This section describes a search for the thickness of a film with (110) faces that brings the ionisation energy of ZnBeTe2 (I-42d) to 5.50 eV, within a tolerance of 0.02 eV. All runs used r2SCAN in the unnamed code. The setting can take only the values 4.1, 6.2, 8.3 and 10.3 Å, and no other values were available for the calculations.

Starting at 4.1 Å, we obtain 5.81 eV. Because the first run was made at an extreme setting and its value came out too high, the search can move in one direction only. With 8.3 Å, the result is 5.54 eV. The value approached the target without reaching it, so the next run is further along, at 10.3 Å. This yields 5.49 eV. This is within the tolerance of the target, and the search ends here.